The question to be answered is which of 10 crystals that contain lead has a shear modulus of 28.9 GPa, within 3.0 GPa. The shear modulus is calculated for one candidate at a time with PBE in the unnamed code.

The table below lists the mean nearest-neighbour distance of the candidates, taken from earlier calculations.

```
candidate         structure  mean nearest-neighbour distance (Å)
TlPb                   R-3m                               3.5379
SrZr2PbO6              Pmm2                               2.1582
SnPbO3     cubic perovskite                               2.2324
Pb4TeSeS2              P2/m                               3.0508
NbPb2                P6_222                               3.0269
Si4Ge5Pb              I-4m2                               2.4693
Si2Pb                  P3m1                               2.5302
SiPbC2                 P3m1                               1.9868
Na2CdPb               F-43m                               3.2503
Ge3Pb                 P-4m2                               2.6016
```

For crystals that contain lead, earlier results indicate that the shear modulus is mostly lower where the mean nearest-neighbour distance is larger. This trend is used in choosing the next candidate.

The first candidate is SiPbC2, and its shear modulus is found to be 92.7 GPa.

As the result is too high, Na2CdPb is taken next, its mean nearest-neighbour distance of 3.2503 Å being larger. The calculation gives 9.7 GPa.

If the last two results are joined by a straight line, the target corresponds to a mean nearest-neighbour distance of roughly 2.9580 Å. Among those not yet calculated, NbPb2 (3.0269 Å) is nearest, and the result is 44.1 GPa.

From a linear estimate based on the last two results, the target should be met at a mean nearest-neighbour distance near 3.1256 Å. The closest candidate left is Pb4TeSeS2, with 3.0508 Å, for which 27.0 GPa is obtained.

Since the target of 28.9 GPa is met within the tolerance, this crystal is taken as the answer.